## Looking through indium-doped crystals for a given change in volume per atom

Using PET-OMat-S+D3(BJ) in UPET, we calculate the change in volume per atom of 16 indium-doped crystals one at a time until one comes to 2.417 %, within 0.200 %.

The following table summarises what earlier calculations tell us about the distance to the site's neighbours of each candidate.

| candidate | crystal structure | defect | mean distance to neighbours (Å) |
|---|---|---|---|
| ZrSn2Se5S | P3m1 | In-doped, cell of 36 atoms | 2.74 |
| Co4Si3Ge | R3 | In-doped, cell of 32 atoms | 2.63 |
| Si3Ge3N8 | Imm2 | In-doped, cell of 28 atoms | 2.03 |
| CaGe2O5 | Pbam | In-doped, cell of 32 atoms | 2.12 |
| Ga2SnI6 | R3 | In-doped, cell of 36 atoms | 3.41 |
| ZnSnP2 | I-42d | In-doped, cell of 32 atoms | 2.52 |
| Si3GeC4 | P-43m | In-doped, cell of 32 atoms | 2.14 |
| WMoS4 | P-6m2 | In-doped, +3% biaxial strain in the (0001) plane, cell of 24 atoms | 2.55 |
| Cd2HgSeS2 | P3m1 | In-doped, cell of 24 atoms | 2.58 |
| ZrHf2Se6 | P-3m1 | In-doped, cell of 36 atoms | 2.75 |
| SnSe2 | P6_3mc | In-doped, −3% biaxial strain in the (0001) plane, cell of 24 atoms | 2.72 |
| CoSi | P2_13 | In-doped, cell of 32 atoms | 2.62 |
| MgGeN2 | Pna2_1 | In-doped, cell of 32 atoms | 2.12 |
| ZrHf3O8 | P-42m | In-doped, cell of 48 atoms | 2.11 |
| ZrO2 | P4_2/nmc | In-doped, cell of 24 atoms | 2.14 |
| SiGeSn2O8 | Pmmm | In-doped, cell of 48 atoms | 2.12 |

For indium-doped crystals, earlier results suggest that the change in volume per atom is mostly smaller where the distance to the site's neighbours is larger. We let this guide the search. Starting with In-doped CaGe2O5, we get 3.717 %. The result is above the target, so we pick a crystal with a larger distance to the site's neighbours. In-doped WMoS4, at 2.55 Å, gives 0.112 %. The value is too low. In-doped Si3GeC4 has a smaller distance to the site's neighbours, namely 2.14 Å, so it comes next, giving 2.315 %. This crystal meets the target of 2.417 % within the tolerance, which ends the search after three runs.